I want the band gap of Si2Ge (Cm) to come to 0.34 eV, within 0.01 eV, and I search for the pressure that achieves this with AM05 calculations in SIESTA 5.4.2. The crystal structures come from an earlier relaxation with PBE. You can choose among 0, 2, 4 and 6 GPa, since these are the settings at which runs can be done.

I begin with 0 GPa, which yields 0.43 eV.

Because the first setting was already the last one available in its direction, a value that is too high leaves me with one side to search. I pick 4 GPa and obtain 0.35 eV.

Close enough: the search finishes here, after two runs in total.